### A prescribed band gap for SnSiO4 (P2) and the share of Si replaced by Ge required to reach it

The share of Si replaced by Ge at which the band gap of SnSiO4 (P2) attains 2.370 eV, to within 0.020 eV, is to be determined. For this purpose, calculations are carried out with PBE using VASP. The settings open to calculation are restricted to 0, 33.3, 66.7 and 100 %.

The search is begun at 0 %, where 2.651 eV is obtained. A value that is too high was obtained in the first run, which used the end point of the range of settings. The remaining settings all lie on one side of it, and 33.3 % is taken next. It gives 2.471 eV. A straight line through the last two runs reaches the target at about 52 %. The nearest available setting is 66.7 %, which gives 2.382 eV. The target is thus met at 66.7 %, with 2.382 eV, after three runs.